For Si3Ge (P3m1), the question is which strain along [0001] under uniaxial stress brings the mean nearest-neighbour distance to 2.356 Å, within 0.001 Å. Runs with SCAN in GPAW settle it. Calculations are available only at the following settings: -1.5, -1, -0.5 and 0 %.

At 0 %, the starting point, the result is 2.368 Å. It helps here to recall that stretching a crystal usually moves its atoms apart. The value obtained so far is too high, so the next run uses -0.5 %, on the side this indicates, and yields 2.364 Å. A straight line through the last two points meets the target at about -1.50 %. The nearest available setting, -1.5 %, yields 2.356 Å. This is close enough to the target, and no further run is needed.